# Screening crystals that contain nitrogen by density

Calculations with HSE06 in VASP are used, one candidate at a time, to find which of 11 crystals that contain nitrogen reaches a density of 7.01 g/cm³, allowing 0.20 g/cm³. The candidates are listed below together with their known mean atomic mass.

```
candidate,mean atomic mass (u)
ScGa3N4 (P-43m),38.8
TaNO (P2_1/c),70.3
ZnAlSeN (R3m),46.3
SiN2 (Pa-3),18.7
Al4SeCN2 (I-42m),28.4
LiN3 (C2/m),12.2
ScBN2 (R3m),20.9
ZnAlNO (Pmc2_1),30.6
InN (wurtzite),64.4
Ga2PN (Cm),46.1
CsNO3 (R3m),39.0
```

For crystals that contain nitrogen, earlier calculations indicate that where the mean atomic mass is higher, the density is mostly higher as well. This trend steers the search.

First to be calculated is ZnAlNO, which comes out at 4.58 g/cm³.

As the result is too low, the search moves to a higher mean atomic mass and takes ZnAlSeN (46.3 u), which comes out at 4.94 g/cm³.

That is too low, so a crystal with a higher mean atomic mass is chosen next: InN, whose mean atomic mass is 64.4 u. It gives 6.92 g/cm³.

The value is close enough to the target of 7.01 g/cm³, so the search ends with this crystal.